The biaxial strain in the (010) plane is varied until the minimum optical phonon frequency of Al3GaO6 (Cm) equals 150.46 cm⁻¹ to within 0.70 cm⁻¹. Each run is a calculation with PBE in the unnamed plane-wave code. Runs can be carried out at 0, +1.5, +3 and +4.5 % only.

An initial calculation at +4.5 % yields 140.02 cm⁻¹. With the first run placed at the limit of the range and its value below the target, the choice of direction is fixed. The workflow proceeds to +3 %, for which the result is 147.00 cm⁻¹. Since the previous step moved toward the target without reaching it, the setting is advanced to +1.5 %, where the result is 150.89 cm⁻¹. At +1.5 %, the value of 150.89 cm⁻¹ is sufficiently close to 150.46 cm⁻¹. In total, three runs were needed.